Here the task is to tune the biaxial strain in the (001) plane until the in-plane stress of CoCuAu2Pd2 (Pm) is 3.627 GPa, within 0.500 GPa. The runs are done with PET-OMat-S in UPET. The available runs cover -2, -1, +1 and +2 %, and no other settings.

At -2 %, the first calculation gives -5.491 GPa. We move to +1 %, since the value so far is too low and more stretching needs more tensile stress. This run gives 2.107 GPa. A straight line through the last two runs reaches the target at about +1.6 %. The nearest available setting is +2 %, which gives 3.899 GPa. The result is within the tolerance, and the search is finished after three runs.

The table gives the complete set of runs described above, from first to last.

<table>
<tr><th>strain (%)</th><th>in-plane stress (GPa)</th></tr>
<tr><td>-2</td><td>-5.491</td></tr>
<tr><td>1</td><td>2.107</td></tr>
<tr><td>2</td><td>3.899</td></tr>
</table>